For Ga2In2SbP3 (Cm), we seek the biaxial strain in the (010) plane at which the in-plane stress equals 2.984 GPa within 0.300 GPa, using MACE-MPA-0 calculations in MACE 0.3.16. For reference, the available settings are -3, -1.5, +1.5 and +3 %, and no others.

Starting at -3 %, the calculation gives -3.273 GPa.

A value that is too low calls for a change of setting, and more stretching needs more tensile stress. The next choice is +1.5 %, with a result of 1.519 GPa.

A straight line through the last two runs reaches the target at about +2.9 %. The nearest available setting is +3 %, which gives 2.922 GPa.

This falls within the tolerance, so the search is complete.